Among 15 films with (001) faces, the search is for one with an ionisation energy of 7.958 eV within 0.200 eV, using HSE06 calculations in Quantum ESPRESSO, one candidate at a time. Structures used here come from an earlier relaxation with r2SCAN.

Listed below is the band gap of every candidate, as obtained in earlier calculations.

| candidate | crystal structure | film | band gap (eV) |
|---|---|---|---|
| SrS(001) | rock salt | 9.0 Å | 3.6 |
| SiO2(001) | rutile | 9.4 Å | 4.4 |
| CaMoO4(001) | I4_1/a | 8.5 Å | 4.8 |
| MgNb2S4(001) | Pnnm | 8.4 Å | 0.6 |
| TiO2(001) | Pbcn | 7.3 Å | 3.6 |
| La3SiI5(001) | P-1 | 9.1 Å | 1.0 |
| NaHS(001) | P2_1/m | 11.6 Å | 4.3 |
| CsAgCl2(001) | Cmcm | 11.1 Å | 4.1 |
| CdCl2(001) | Pnnm | 3.9 Å | 4.7 |
| ZrTiO4(001) | P2_1 | 5.1 Å | 4.2 |
| CaCl2(001) | Pnnm | 8.2 Å | 6.4 |
| CaBr2(001) | rutile | 6.6 Å | 5.0 |
| BaO(001) | rock salt | 8.4 Å | 2.9 |
| LiScO2(001) | P4_12_12 | 4.9 Å | 4.3 |
| CaSO4(001) | Cmcm | 10.5 Å | 7.2 |

Among films with (001) faces, a larger band gap has mostly gone with a higher ionisation energy in earlier results. The choice of candidates follows this trend.

First in line is MgNb2S4(001), whose ionisation energy is 4.597 eV.

This is too low, so a crystal with a larger band gap is next: CsAgCl2(001), with 4.1 eV. It gives 6.445 eV.

From a linear estimate through the last two results, the target lies near a band gap of 7.0 eV. The closest remaining candidate is CaSO4(001), at 7.2 eV, which gives 8.332 eV.

A straight line through the last two results puts the target at a band gap of about 6.6 eV. Of those left, CaCl2(001) comes nearest (6.4 eV), and it gives 8.064 eV.

Its value matches the target of 7.958 eV within the tolerance, so the search ends here.